For WMo3S8 (Pmm2), we look for the biaxial strain in the (010) plane that brings the minimum direct gap to 1.34 eV, to within 0.03 eV, using LDA calculations in SIESTA. The structures used here had been relaxed beforehand with a different method, r2SCAN+rVV10. The available settings are limited to 0, +1, +2 and +3 %.

At +3 %, the first result is 1.00 eV. Run one used an extreme setting, and its value was too low. That leaves settings on one side only, and +1 % comes next, giving 1.34 eV. That falls within tolerance, which finishes the search in two runs.